For Si3N4 (P6_3/m), the biaxial strain in the (0001) plane that gives an in-plane stress of 8.228 GPa, within 0.800 GPa, is sought here with PBE+D3 in CP2K. Calculations can be carried out only at the following settings: -1.5, -0.75, +0.75 and +1.5 %.

The first run, at -0.75 %, gives -4.147 GPa. Because more stretching needs more tensile stress, a value that is too low indicates which side to search next. The choice is +1.5 %, giving 7.907 GPa. This meets the target of 8.228 GPa within the tolerance, and no further runs are needed after two runs.